**A search for a given density among crystals of space group Cm**

Which of 14 crystals of space group Cm has a density of 5.6 g/cm³, within 0.1 g/cm³? The density is calculated with PBEsol in VASP, one candidate at a time.

Below, the known mean atomic mass of each candidate is listed:

```
candidate      mean atomic mass (u)
Cd5PbSe3S3                       92
BiSbTe2S                        124
Mg2ZnCd2Se2S3                    59
Sc2Sb2Te3S3                      81
Sc3AlGaBN6                       27
Mn4AlPd2Bi                       84
WMoN3F3                          47
HfGeN2O                          59
B4Sb3P                           55
SiGe4C                           55
Y3AlGa2In2N8                     48
Si7GeC8                          23
Ga3In3Sb2N4                      71
Sb4AsPS4                         72
```

To pick the next candidate, we use a trend seen in earlier results for crystals of space group Cm: a higher mean atomic mass mostly comes with a higher density.

First, BiSbTe2S is calculated, giving 6.9 g/cm³. Too high. A lower mean atomic mass is needed, so Cd5PbSe3S3 (92 u) is next, giving 5.5 g/cm³. Since the result lies within the tolerance, the search is over and this crystal is the one sought.